**Finding the pressure at which Si3SnO8 (C2/m) attains a chosen lattice parameter b**

The aim here is to find at which pressure the lattice parameter b of Si3SnO8 (C2/m) comes to 5.769 Å, within 0.002 Å. I answer this with rigid-ion Morse calculations in LAMMPS. Calculations can be carried out only at the following settings: 0, 3, 6 and 9 GPa.

The first run, at 0 GPa, gave 5.803 Å. Given that pressure usually shortens the lattice parameters, and that the value so far was too high, the appropriate next setting was 3 GPa. At this setting I found 5.785 Å. A straight line through the last two runs reaches the target at about 5.7 GPa. The nearest available setting is 6 GPa, which gave 5.769 Å. With this value inside the tolerance, I stopped the search after three runs in total.